The question here is which of 9 crystals that contain ruthenium has a density of states near the Fermi level of 1.00 states/eV per atom to within 0.04 states/eV per atom. We calculate the density of states near the Fermi level candidate by candidate with r2SCAN, using the unnamed code.

The mean nearest-neighbour distance of each candidate is known from earlier calculations and is listed below.

| candidate | structure | mean nearest-neighbour distance (Å) |
|---|---|---|
| AlCoCuRu | P4mm | 2.4871 |
| Ba2TiRuO6 | P4/mmm | 2.1564 |
| TaRu3 | P6_3/mmc | 2.7013 |
| Ba2CeRuO6 | Fm-3m | 2.2106 |
| IrRu | P-3m1 | 2.6578 |
| Al3RhRu2 | P4/mmm | 2.5697 |
| AlCuRu2 | Heusler | 2.5636 |
| SrRuO3 | I4/mcm | 2.0988 |
| Al4CoNiRu2 | I4/mmm | 2.5260 |

In earlier results for crystals that contain ruthenium, candidates with a larger mean nearest-neighbour distance mostly also had a higher density of states near the Fermi level, so we let the mean nearest-neighbour distance steer the search.

1. For Ba2CeRuO6, the first candidate, we obtain 0.40 states/eV per atom.
2. The value lies below the target, so we move to Al3RhRu2, whose larger mean nearest-neighbour distance of 2.5697 Å should help. It gives 0.57 states/eV per atom.
3. Since the value is too low, the next candidate should have a larger mean nearest-neighbour distance. We chose TaRu3, with 2.7013 Å, and found 1.18 states/eV per atom.
4. Drawing a straight line through the last two points, we expect the target at a mean nearest-neighbour distance of roughly 2.6625 Å. IrRu, at 2.6578 Å, is the nearest of those remaining and gives 0.94 states/eV per atom.

In short, the search comes up empty. Judging by the results so far and the rule we followed, the wanted crystal should have a mean nearest-neighbour distance between 2.6578 Å and 2.7013 Å, but the candidates not yet computed all lie outside this range. The closest value we obtained was 0.94 states/eV per atom, for IrRu.